**Finding the pressure at which Al2AsP (P3m1) reached the volume per atom we wanted**

What we set out to find was the pressure that brought the volume per atom of Al2AsP (P3m1) to 21.385 Å³ within 0.030 Å³, using GFN1-xTB calculations in tblite. Only the settings 0, 0.5, 1, 1.5 and 2 GPa are admissible for the calculations.

At 0 GPa, the starting point, the calculation gave 21.482 Å³. At this point the value was too high. We knew that pressure lowers the volume per atom, so we moved to 1 GPa, which gave 21.182 Å³.

Joining the last two results with a straight line pointed to about 0.32 GPa for the target. The run at 0.5 GPa, the nearest available setting, gave 21.325 Å³. So the search ended without a setting that hit 21.385 Å³. The results for 0 GPa and 0.5 GPa sat on either side of it, and no setting lay between those two. Neither was within the tolerance. The nearer was 0.5 GPa, giving 21.325 Å³. By linear interpolation the target would have been reached at about 0.31 GPa.